### Solution: choosing the biaxial strain in the (001) plane that gives SrSnO3 (Imma) its wanted mean nearest-neighbour distance

The task is to find the biaxial strain in the (001) plane at which SrSnO3 (Imma) has a mean nearest-neighbour distance of 2.134 Å, within 0.002 Å. The runs use PET-OMat-S in UPET. Results can be obtained for -4.5, -3, -1.5 and 0 %, and for no other settings.

The first run, at 0 %, gives 2.173 Å. Known from physics: stretching a crystal usually moves its atoms apart. With the current value too high, the search moves to −3 % and obtains 2.148 Å. By a linear estimate from the last two runs, the target lies near −4.7 %. The closest setting available, −4.5 %, gives 2.135 Å. This is within the tolerance, so the search ends here.